This section shows how the biaxial strain in the (001) plane needed for a minimum direct gap of 4.16 eV in ZrHfO4 (Pmmn) can be found by calculation. We accept a deviation of 0.02 eV and use LDA in VASP 6.6.1. It should be kept in mind that runs are possible at -1.6, -0.8, 0, +0.8 and +1.6 % and at no other settings.

At −0.8 %, the calculated value is 4.22 eV. Because the value is too high and one run gives no sense of direction, we make a second run, at +0.8 %. This gives 4.05 eV. If we draw a straight line through the last two runs, it meets the target at roughly −0.24 %. We therefore take the nearest available setting, 0 %, and obtain 4.16 eV. The result meets the target of 4.16 eV within the tolerance, and no further runs are needed.